Here we have 10 crystals that contain molybdenum. We want one whose density of states near the Fermi level is 0.856 states/eV per atom, give or take 0.020 states/eV per atom. The runs use PBE in Quantum ESPRESSO, one candidate at a time. Before these calculations, all structures had been relaxed with PBEsol.

The table gives the known mean atomic mass of each candidate.

```
candidate,mean atomic mass (u)
TiCo3Ru3Mo (P-4m2),77.98
CoPdMo2Si2 (R-3m),68.90
HfMo2Si2N5 (R3m),49.66
TiMoSi2 (Pmn2_1),50.00
MoC (zinc blende),53.98
CrMoN2 (P-3m1),43.99
MoO2 (P4_2/mnm),42.65
TiPt4Mo (F-43m),154.02
LuNbMo4 (F-43m),108.61
VMoN2 (P-3m1),43.73
```

For crystals that contain molybdenum, earlier results link mean atomic mass and density of states near the Fermi level. Where the mean atomic mass is higher, the density of states near the Fermi level is mostly higher too. This helps us pick candidates.

We start with TiCo3Ru3Mo. The result is 1.022 states/eV per atom.

Too high. We need a lower mean atomic mass, so we take MoC (53.98 u). It gives 0.610 states/eV per atom.

The straight line through the last two results reaches the target at a mean atomic mass of about 68.31 u, and CoPdMo2Si2 (68.90 u) is closest among those left. It gives 0.662 states/eV per atom.

The search ends here without a match. From the results so far and the rule behind the search, the wanted crystal should have a mean atomic mass between 68.90 u and 77.98 u. No untried candidate falls in that range. The closest result was that of TiCo3Ru3Mo, at 1.022 states/eV per atom.